# Screening of sheets that contain tin with respect to electron affinity

The aim was to find which of 11 sheets that contain tin has an electron affinity of 3.25 eV to within 0.09 eV. Candidates were calculated one after another with VASP at the r2SCAN level. The following table lists the candidates together with their band gap, taken from earlier calculations.

| candidate | band gap (eV) |
|---|---|
| Pt2SnTe4S2 | 1.289 |
| HfSn3S8 | 1.188 |
| GeSnPI | 1.204 |
| Sn3Te2S4 | 1.083 |
| ZrSn2Se5S | 0.728 |
| HfSnO3 | 3.962 |
| Pt2SnSe4S2 | 1.927 |
| HfSn2Se6 | 0.665 |
| SnAsSe | 2.046 |
| Pt2SnSe6 | 1.262 |
| HfPt2SnS8 | 1.277 |

For sheets that contain tin, earlier results indicate that the electron affinity is mostly smaller when the band gap is larger. This relation was applied in selecting the candidates.

The search was started with HfSn2Se6, giving 5.56 eV. The result lay above the target. Accordingly, a candidate with a larger band gap was selected, namely SnAsSe (2.046 eV), which gave 4.02 eV. This result is too high, so a crystal with a larger band gap was chosen next: HfSnO3, whose band gap is 3.962 eV. It gave 1.86 eV. The search was ended without a match after three runs. From the results obtained and the rule used to guide the search, the wanted crystal would be expected to have a band gap between 2.046 eV and 3.962 eV, but none of the untried candidates falls within this interval. The closest value was found for SnAsSe, at 4.02 eV.